We want the share of N replaced by P at which Y3InN4 (Pm-3m) has a density of 4.6 g/cm³, to within 0.1 g/cm³, and we find it with r2SCAN calculations in VASP. Only 0, 25, 50, 75 and 100 % are available as settings for the runs.

We start at 75 % and get 4.9 g/cm³. That is too high, and a single run does not show which way to go, so the next run is at 100 %. It gives 4.6 g/cm³. With this result inside the tolerance, the search is complete after two runs.